### Tuning the mean nearest-neighbour distance of SiSn3O8 (C2/m) by biaxial strain in the (001) plane

To find the biaxial strain in the (001) plane at which the mean nearest-neighbour distance of SiSn3O8 (C2/m) comes to 1.896 Å within 0.001 Å, we ran r2SCAN calculations in VASP. Only the settings -1, -0.5, 0, +0.5 and +1 % were available for the runs.

At +1 %, the first calculation gave 1.904 Å.

Because stretching a crystal usually moves its atoms apart and the last result was too high, the next setting followed directly: +0.5 %. Its run gave 1.902 Å.

A straight line through the last two runs reached the target at about -1.00 %. The nearest available setting was -1 %, which gave 1.894 Å.

Following a straight line through the last two points, the target should be reached near -0.62 %. We used -0.5 %, the nearest available setting, and obtained 1.897 Å.

That result met the target of 1.896 Å, and no further runs were made.